Setting the band gap of Zr3HfO8 (I-42m): a search over share of Zr replaced by Ti

The question is which share of Zr replaced by Ti brings the band gap of Zr3HfO8 (I-42m) to 3.143 eV, within 0.080 eV. Calculations with PBEsol in SIESTA answer it. Runs are available only at 0, 33.3, 66.7 and 100 %.

Starting at 0 %, the calculation gives 4.003 eV. Run one sat at the edge of the available settings and came out too high. With one side left to search, 33.3 % is next. Result: 3.335 eV. The value moved toward the target without reaching it, so the next run goes further, to 100 %. It gives 2.463 eV.

Between 33.3 % and 100 % lies the target. At 66.7 % the value is 3.134 eV. The result lies within tolerance. Total: four runs. Interpolation between runs puts exactly 3.143 eV at about 65.2 %.